**Screening crystals with the zinc-blende structure by effective hole mass**

We search 9 crystals with the zinc-blende structure for one with an effective hole mass of 0.12 mₑ, within 0.01 mₑ. One candidate at a time is calculated with GLLB-SC in GPAW. The crystal structures were relaxed beforehand with a different method, r2SCAN. Before choosing, we collect what is already known. Earlier calculations provide the band gap for each candidate:

\begin{tabular}{lr}
\hline
candidate & band gap (eV) \\
\hline
SnC & 1.12 \\
CuCl & 2.54 \\
SiSn & 0.98 \\
GaP & 2.54 \\
BP & 1.83 \\
AlP & 2.78 \\
InP & 1.37 \\
BeTe & 3.18 \\
CdSe & 1.38 \\
\hline
\end{tabular}

Among crystals with the zinc-blende structure, a larger band gap mostly goes with a larger effective hole mass, as earlier results show. We use this to choose among the candidates. First, BP is calculated. The result is an effective hole mass of 0.28 mₑ. To lower the result, we choose a smaller band gap. The candidate CdSe (1.38 eV) gives 0.24 mₑ. This is too high, so the next candidate should have a smaller band gap. We take SiSn, whose band gap is 0.98 eV. It gives 0.11 mₑ. This crystal meets the target of 0.12 mₑ within the tolerance. The search ends here, after three runs.